## Finding the biaxial strain in its plane that gives AlI3 (single layer) a chosen mean nearest-neighbour distance

At which biaxial strain in its plane does the mean nearest-neighbour distance of AlI3 (single layer) reach 2.815 Å, to within 0.001 Å? Calculations with PBE in CP2K 2026.2 answer this. The available settings are 0, +1, +2 and +3 %, and no others.

A first run is made at 0 %. It gives 2.796 Å. +2 % is tried next because the value so far is too low and stretching a crystal usually moves its atoms apart. The result is 2.815 Å. This lies close enough to the target of 2.815 Å, and the search stops after two runs.